The task is to find which of 10 crystals that contain titanium has a longitudinal speed of sound of 5.91 km/s, within 0.20 km/s. The longitudinal speed of sound is calculated for one candidate at a time, with HISS in the unnamed code.

Each candidate already has a calculated mean nearest-neighbour distance. The values are as follows.

| candidate | structure | mean nearest-neighbour distance (Å) |
|---|---|---|
| TiNiGe | half-Heusler | 2.4151 |
| TiMnIrGe | F-43m | 2.5731 |
| Ti4Ni3PtGe4 | P-43m | 2.4389 |
| Ti2SiGeO8 | I-4m2 | 1.7117 |
| Ti4NiPt3Ge4 | P-43m | 2.4776 |
| TiAlAg2 | P4/mmm | 2.7995 |
| Ti2VC3 | Immm | 2.0934 |
| TiPtGe | half-Heusler | 2.5581 |
| TiAlPt2 | P4/mmm | 2.6537 |
| TiZn2GeO6 | R3 | 1.8849 |

Earlier results cover crystals that contain titanium. In them, a lower longitudinal speed of sound usually accompanies a larger mean nearest-neighbour distance. That trend guides which candidate comes next. The opening candidate is TiPtGe, with a result of 5.31 km/s. Too low. The next pick is Ti4Ni3PtGe4, whose mean nearest-neighbour distance is smaller, at 2.4389 Å. The result is 6.19 km/s. A straight line through the last two results puts the target at a mean nearest-neighbour distance of about 2.4768 Å. Of the remaining candidates, Ti4NiPt3Ge4 comes nearest, at 2.4776 Å. It gives 5.54 km/s. No crystal was found. By the guiding rule, the mean nearest-neighbour distance should lie between 2.4389 Å and 2.4776 Å. None of the remaining candidates has a mean nearest-neighbour distance in that window. The nearest value was 6.19 km/s, for Ti4Ni3PtGe4. The target was 5.91 km/s.